Target: an isotopically pure lattice thermal conductivity at 300 K of 6.55 W/(m K) for SrTe (rock salt), to within 0.10 W/(m K). Variable: biaxial strain in the (001) plane. Calculations: PET-OMat-S, UPET 0.3.1. Calculations are available only at -0.8, 0, +0.8 and +1.6 %.

An initial calculation at -0.8 % gives 8.65 W/(m K). Run 1 was placed at a boundary setting and returned a value above the target. All remaining candidates lie on one side of it. The next run, at 0 %, returned 8.13 W/(m K).

The last step went in the right direction but not far enough. The next run, at +0.8 %, gives 7.31 W/(m K). The straight line through the previous two results meets the target at roughly +1.54 %, so the next run is at +1.6 %, the closest setting available. It gives 6.55 W/(m K). The deviation from the target 6.55 W/(m K) is within the tolerance, so the search stops here.

The table below gives every run in chronological order.

| strain (%) | lattice thermal conductivity at 300 K, single isotopes (W/(m K)) |
|---|---|
| -0.8 | 8.65 |
| 0 | 8.13 |
| 0.8 | 7.31 |
| 1.6 | 6.55 |